Our goal is a volume per atom of 14.941 Å³ for Li2AuGe (F-43m), within 0.050 Å³, and the setting we can change is the pressure. We find it by running PET-OMat-S calculations in UPET 0.3.1. Only the following settings are open to us for calculations: 0, 1.5, 3 and 4.5 GPa. Any answer must come from one of these.

We begin at 0 GPa. This first run gives 15.272 Å³. The value so far is too high. We know that pressure lowers the volume per atom, so the next setting should lie on the side this points to. We try 3 GPa, which gives 14.615 Å³. The last two runs define a straight line, and that line reaches the target near 1.5 GPa. The closest setting on offer is 1.5 GPa. It gives 14.924 Å³. We have reached 14.941 Å³ within the tolerance, and the search ends here.